Search among point defects in crystals that contain scandium for a given maximum gap near the Fermi level

Among 15 point defects in crystals that contain scandium, one with a maximum gap near the Fermi level of 0.77 eV, within 0.10 eV, is sought. The maximum gap near the Fermi level is obtained with r2SCAN in the unnamed code, one candidate per run. The distance to the site's neighbours of each candidate is known from earlier calculations and is listed below.

| candidate | crystal structure | defect | mean distance to neighbours (Å) |
|---|---|---|---|
| ScGa2InO6 | R3 | Ge-doped, cell of 40 atoms | 1.99 |
| ScInSe2 | R3m | As-doped, cell of 52 atoms | 2.78 |
| ScTaPb2O6 | Amm2 | In-doped, cell of 30 atoms | 2.23 |
| ScSbTe2Se | – | Hg-doped, sheet, cell of 35 atoms | 2.63 |
| Sc2GaN3 | Cmc2_1 | Mg-doped, cell of 36 atoms | 2.21 |
| Sc4Al2GaInN8 | P2/m | Zn-doped, cell of 32 atoms | 2.23 |
| Sc3InN4 | P4/mmm | O-doped, cell of 32 atoms | 2.31 |
| YScSi2O7 | C2 | Ga-doped, cell of 33 atoms | 1.82 |
| Sc2Ge2O7 | C2/m | S-doped, cell of 33 atoms | 2.11 |
| Sc3In2N5 | C2/m | Cd-doped, cell of 30 atoms | 2.37 |
| ScAlIn2O6 | R3 | Sn-doped, cell of 40 atoms | 2.09 |
| ScAl2GaN4 | Pm | Hf-doped, +3% biaxial strain in the (010) plane, cell of 32 atoms | 2.08 |
| Y2ScInN4 | I-4m2 | Ti-doped, cell of 32 atoms | 2.22 |
| LuScAl2O6 | P-3m1 | Cl-doped, cell of 30 atoms | 2.19 |
| ScGaCu2O4 | P-3m1 | Cd-doped, cell of 32 atoms | 2.24 |

The candidates are point defects in crystals that contain scandium. For such point defects in crystals that contain scandium, earlier results link a larger distance to the site's neighbours with a smaller maximum gap near the Fermi level in most cases. The choice relies on this link.

Starting with In-doped ScTaPb2O6, the result is 1.09 eV.

Since the value is above the target, a crystal with a larger distance to the site's neighbours is chosen next. This is O-doped Sc3InN4 (2.31 Å), which gives 0.75 eV.

The value falls inside the tolerance. This is the crystal the search was for.